## Finding the thickness of a film with (110) faces that gives NbNO (I4_1md) a target band gap

We search for the thickness of a film with (110) faces at which the band gap of NbNO (I4_1md) reaches 1.896 eV within 0.010 eV, computing each run with PBEsol in VASP. A relaxation with PBE precedes these calculations and fixes the structures. The setup permits runs at 5.6, 7, 8.4 and 9.7 Å. No intermediate or further settings enter the calculation.

Starting at 7 Å, we find 1.818 eV. The result falls short of the target. We test 8.4 Å to learn which way the value moves and get 1.709 eV.

The direction is wrong. We switch to the other side with a run at 5.6 Å, which yields 1.892 eV. That meets the tolerance, so no further run is needed.